This study identifies, by calculation, the biaxial strain in the (110) plane required for the volume per atom of VMnP (P4/nmm) to equal 12.368 Å³ within 0.030 Å³. All runs use MACE-MPA-0 as implemented in MACE. No settings other than 0, +1, +2 and +3 % were included in the calculations.

The search begins at +2 %, where the value is 12.151 Å³.
The result to date is too low. It is established that stretching a crystal usually gives it more volume, so the search continues with +3 %, for which a value of 12.348 Å³ is obtained.
As this matches 12.368 Å³ within the tolerance, the procedure is complete after two runs.